### Screening crystals of space group Pmmm that contain nitrogen for a given lattice parameter a

This section searches 13 crystals of space group Pmmm that contain nitrogen for a lattice parameter a of 3.186 Å within 0.020 Å, calculating one candidate after another with r2SCAN in VASP.

Values of mean atomic mass, already known for all candidates, are as follows.

```
candidate	mean atomic mass (u)
HfTi3C2N2	46.8
YSc2AlN4	32.7
Y3ScIn2N6	52.1
YSc5N6	33.1
YSc2GaN4	38.1
Sc3AlN4	27.2
ZrHf3C3N	84.6
ZrHf2RuN4	75.7
Y3InN4	54.7
Ti2NbN3	38.4
Ti2NbVN4	37.0
Al3InN4	31.5
Zr5TiN6	49.0
```

For crystals of space group Pmmm that contain nitrogen, earlier results indicate that the lattice parameter a is mostly larger where the mean atomic mass is higher. The search uses this as a guide.

Run 1: Ti2NbVN4, 3.001 Å. Too low. Next: Y3InN4, with a higher mean atomic mass (54.7 u). Result: 3.435 Å. A straight line through the last two results puts the target at a mean atomic mass of about 44.5 u. Of the crystals left, HfTi3C2N2 comes nearest, with 46.8 u, and gives 3.099 Å. From a straight line through the two latest results, the mean atomic mass sought is about 48.8 u, so Zr5TiN6, whose mean atomic mass of 49.0 u is nearest among those remaining, is calculated next. It gives 3.205 Å. This crystal is the one sought, and the search ends after four runs.